A crystal with a chosen minimum direct gap among crystals of four elements

The task is to find, among 13 crystals of four elements, a crystal whose minimum direct gap is 0.91 eV within 0.06 eV. Calculations with PBE+D3(BJ) in GPAW treat one candidate after another.

The table lists the volume per atom of every candidate, taken from earlier calculations.

| candidate | structure | volume per atom (Å³) |
|---|---|---|
| ZrHf2Se2S4 | P3m1 | 22.503 |
| Ta2PdBr3N3 | Cm | 18.285 |
| ScSb3Te5Se | Pm | 29.863 |
| GeSnSeS3 | P3m1 | 21.547 |
| PtSnSe2S2 | P2/m | 21.530 |
| Ga4TeSe2S | P2/m | 25.251 |
| Ga3InTe2Se2 | P3m1 | 28.462 |
| Li2Be2SeC | P4mm | 10.703 |
| ZrHfSn2S8 | P3m1 | 22.253 |
| Sb2IBrO2 | P4mm | 21.350 |
| Zr2BrN2Cl | Pmm2 | 20.350 |
| Ga8Te3Se3S2 | Cm | 26.080 |
| Ga2In2TeSe3 | Pm | 28.099 |

Within crystals of four elements, earlier results link a larger volume per atom to a smaller minimum direct gap in most cases. This points the search to the next candidate.

Starting with Li2Be2SeC, we obtain a minimum direct gap of 1.85 eV.

The result is above the target. We turn to Ta2PdBr3N3, whose volume per atom is larger at 18.285 Å³, and obtain 0.90 eV.

This result lies within the tolerance, which identifies the crystal being searched for.